### Which of the crystals that contain iron has the wanted maximum zone-centre phonon frequency without LO shift

The goal is to find, among 9 crystals that contain iron, a crystal whose maximum zone-centre phonon frequency without LO shift is 248.45 cm⁻¹ to within 9.00 cm⁻¹. The maximum zone-centre phonon frequency without LO shift was computed with PET-OMat-S in UPET, candidate by candidate. From earlier calculations we already know the mean nearest-neighbour distance of every candidate:

\begin{tabular}{lrr}
\hline
candidate & structure & mean nearest-neighbour distance (Å) \\
\hline
MnFeNi3Pd3 & Pmm2 & 2.598 \\
Ca2TaFeO6 & I4/m & 2.066 \\
Fe2Co2Pt3 & I4mm & 2.565 \\
VFe5Co4 & P4/mmm & 2.462 \\
Fe3CoNi2P3 & Amm2 & 2.214 \\
Fe4Co3Pd & Im-3m & 2.514 \\
MnFeCo & I4mm & 2.453 \\
FeP2 & Pnnm & 2.242 \\
MnFeCo2Ni4 & C2/m & 2.497 \\
\hline
\end{tabular}

Looking at earlier results for crystals that contain iron, those with a larger mean nearest-neighbour distance tend to have a lower maximum zone-centre phonon frequency without LO shift. I used that to pick candidates.

I started with Fe3CoNi2P3, which gives 427.06 cm⁻¹.

Too high. Moving to a larger mean nearest-neighbour distance, the next candidate is MnFeCo (2.453 Å), which gives 287.12 cm⁻¹.

Drawing a straight line through the previous two points, the target should be near a mean nearest-neighbour distance of 2.519 Å. The nearest remaining candidate is Fe4Co3Pd, at 2.514 Å, which gives 295.41 cm⁻¹.

Fe4Co3Pd went in the opposite direction to what the mean nearest-neighbour distance suggested, so the mean nearest-neighbour distance is only a rough guide. Since the result is above the target, I picked a crystal with a larger mean nearest-neighbour distance, Fe2Co2Pt3 with 2.565 Å, and got 253.67 cm⁻¹.

It's within the tolerance, so this is the one. Total: four runs.